Target: minimum direct gap of 2.0 eV ± 0.3 eV among 10 crystals that contain rubidium. Candidates are calculated one by one with HSE06 in VASP. Geometry relaxation was done separately, with PBE.

Candidates with their known mean atomic mass:

```
candidate,mean atomic mass (u)
Rb2Te (antifluorite),99.5
Rb2IBr (P4/mmm),94.4
CsRbSn2I6 (P4/mmm),121.7
RbSrIBr2 (P4/mmm),92.0
Rb2SnF6 (P-3m1),44.8
RbAlF4 (P4/mbm),31.4
RbPbIBr2 (P4/mmm),115.9
Rb2TeCl6 (Fm-3m),56.8
RbTlSn2I6 (P4/mmm),128.9
Rb3NaLi4S4 (P-43m),36.3
```

The choice of candidates follows a trend seen earlier for crystals that contain rubidium. Those with a higher mean atomic mass mostly have a smaller minimum direct gap.

The first candidate is Rb2IBr. Its minimum direct gap comes out as 4.4 eV. Too high. RbTlSn2I6, whose mean atomic mass is 128.9 u, is higher in mean atomic mass and gives 1.0 eV. A straight line through the last two results puts the target at a mean atomic mass of about 118.8 u. Nearest remaining: RbPbIBr2 (115.9 u), which gives 2.0 eV. The result is close enough to 2.0 eV, and the search ends with this crystal.